To identify which of 14 crystals of space group R-3m reaches a maximum zone-centre phonon frequency without LO shift of 925.0 cm⁻¹ within 20.0 cm⁻¹, the maximum zone-centre phonon frequency without LO shift is calculated candidate by candidate with MACE-MPA-0 as implemented in MACE 0.3.16.

The mean atomic mass is already known for each candidate and is listed in the following table.

```
candidate   mean atomic mass (u)
TaCrC2                     64.24
TiNbO4                     34.13
ZrSn3S8                    58.65
Al3Cu4                     47.88
Nb2CO                      53.46
NbW4                      165.65
La2AlAgAu4                150.07
ZrSi5N8                    24.55
TiCo4Mo                    63.26
YScIn2N4                   52.44
Al4NiHg                    61.20
Hf2Nb2MoC5                 69.88
Ti2Nb2MoC5                 43.76
In4C3                      70.76
```

Among crystals of space group R-3m, a higher mean atomic mass has been found in earlier results to go mostly with a lower maximum zone-centre phonon frequency without LO shift, and the selection was guided accordingly.

For TiCo4Mo, the first crystal calculated, the maximum zone-centre phonon frequency without LO shift comes out as 350.1 cm⁻¹. The value is too low, and ZrSi5N8, having a lower mean atomic mass of 24.55 u, is therefore examined. It gives 913.1 cm⁻¹. This crystal is therefore the one that was sought, and the search was concluded after two runs.